The goal is a mean nearest-neighbour distance of 2.4129 Å, within 0.0500 Å, and the candidates are 8 crystals of three elements. Calculations with PBE in VASP are done for one candidate at a time.

Each candidate's mean atomic mass is already available and is shown in the table below.

| candidate | structure | mean atomic mass (u) |
|---|---|---|
| ZnIr3N | Pm-3m | 131.21 |
| CdSn2Te3 | P-3m1 | 122.10 |
| La2NiO4 | I4/mmm | 57.22 |
| AgNbO3 | P4/mbm | 49.75 |
| VInO4 | I-4m2 | 38.29 |
| GePb3Te4 | P4/mmm | 150.58 |
| SrNi2As2 | P4/nmm | 70.97 |
| TiCrH | Amm2 | 33.62 |

In earlier results for crystals of three elements, the mean atomic mass and the mean nearest-neighbour distance mostly rise together, so that a higher mean atomic mass tends to mean a larger mean nearest-neighbour distance. The candidates are picked with this in mind. A first calculation for VInO4 gives a mean nearest-neighbour distance of 1.9238 Å. That is too low. A candidate with a higher mean atomic mass is needed, so SrNi2As2 (70.97 u) comes next and gives 2.5957 Å. From the last two results, a straight line reaches the target at a mean atomic mass of roughly 62.08 u. The remaining candidate closest to this is La2NiO4, at 57.22 u, and it gives 2.1543 Å. The search stops here. Based on the results collected and the rule used for the search, the crystal we are looking for should have a mean atomic mass between 57.22 u and 70.97 u, but no candidate that has not yet been tried lies in that interval. The nearest value found was 2.5957 Å, for SrNi2As2.